For ScN (rock salt), the biaxial strain in the (001) plane is varied until the volume per atom comes to 11.641 Å³ within 0.020 Å³. Runs use the unnamed code with r2SCAN. Only the settings 0, +0.75, +1.5 and +2.25 % are available for runs.

Starting at 0 %, the result is 11.376 Å³.

The current value is too low. Since stretching a crystal usually gives it more volume, the next run uses +1.5 %, which gives 11.629 Å³. With this result inside the tolerance, the search for 11.641 Å³ is complete.